Which of 14 films with (0001) faces attains a work function of 4.68 eV, within a tolerance of 0.05 eV? Candidates are calculated in turn, at the PBE level in GPAW. From earlier work, the mean nearest-neighbour distance is available for each of the candidates, and is collected in the following table.

```
candidate      crystal structure                               film  mean nearest-neighbour distance (Å)
Cd(0001)                     hcp                             13.2 Å                               3.0200
WPb2(0001)                P6_222                             12.7 Å                               2.8914
In3Cd(0001)             P6_3/mmc                              5.4 Å                               3.2929
Cu2AgAu(0001)                  –             7 Å, Cu at the surface                               2.7337
Pd2Rh(0001)            CdI2 type                             13.5 Å                               2.7345
Ge2Pb3(0001)                   –            15 Å, Ge at the surface                               3.1485
Li3Al2(0001)                R-3m                             18.8 Å                               2.7130
Cu(0001)                P6_3/mmc                              6.3 Å                               2.5507
Al3Fe2(0001)                   –            12 Å, Fe at the surface                               2.6093
Ag(0001)                     hcp                             14.5 Å                               2.9235
NbSi2(0001)               P6_422                              6.6 Å                               2.5907
Ge3Cl(0001)                    –  10 Å, H-capped, Cl at the surface                               2.3327
Re(0001)                P6_3/mmc                             15.7 Å                               2.6949
In(0001)                       –            14 Å, In at the surface                               3.3526
```

Which candidate to try is decided with reference to films with (0001) faces, for which earlier work shows that a larger mean nearest-neighbour distance is mostly accompanied by a smaller work function. The first candidate is Li3Al2(0001), whose work function comes out at 4.23 eV. As the result falls short of the target, the next candidate should have a smaller mean nearest-neighbour distance. Cu(0001), with 2.5507 Å, yields 4.71 eV. At 4.71 eV, the result for Cu(0001) meets the target, and the search is complete after two runs.